**Finding the share of Si replaced by C that gives Si (P6_3/mmc) a chosen mean nearest-neighbour distance**

At what share of Si replaced by C does the mean nearest-neighbour distance of Si (P6_3/mmc) reach 1.6358 Å, to within 0.0400 Å? We answer this with calculations using PET-OMat-S in UPET 0.3.1. The choice is restricted to 0, 25, 50, 75 and 100 %, since these are the only settings at which a run can be made.

At 0 %, the starting point, the result is 2.3632 Å.
Starting at an end of the range gave a value that was too high. That leaves a single direction to search in, and the next choice is 25 %. It yields 1.9347 Å.
By a straight-line estimate from the two latest runs, we need about 42 %. The closest setting is 50 %, which gives 1.8928 Å.
Right direction, not far enough. At 75 %, one step further, the result is 1.6322 Å.
This is within the tolerance, and the search ends here after four runs.
Between the runs, interpolation gives about 74.7 % as the setting for exactly 1.6358 Å.